One at a time, 8 crystals of two elements are calculated with RPBE+D3 in PySCF until one reaches a band gap of 4.304 eV, within 0.060 eV. Structures come from a prior relaxation with PBEsol.

The mean atomic mass is already known for every candidate:

| candidate | structure | mean atomic mass (u) |
|---|---|---|
| CsCl | rock salt | 84.2 |
| CsCl | P6_3/mmc | 84.2 |
| CsCl | CsCl type | 84.2 |
| CsCl | zinc blende | 84.2 |
| CaF2 | fluorite | 26.0 |
| Si3N4 | P6_3/m | 20.0 |
| Si3N4 | Fd-3m | 20.0 |
| Si3N4 | I-43d | 20.0 |

In earlier results for crystals of two elements, those with a higher mean atomic mass mostly have a larger band gap. The choice of candidate follows this trend. For CsCl (zinc blende), the first candidate, the band gap comes out as 4.417 eV. The value exceeds the target, which points to a lower mean atomic mass. Si3N4 (P6_3/m), with 20.0 u, gives 4.306 eV. That matches the target of 4.304 eV, so this is the crystal sought. The search ends after two runs.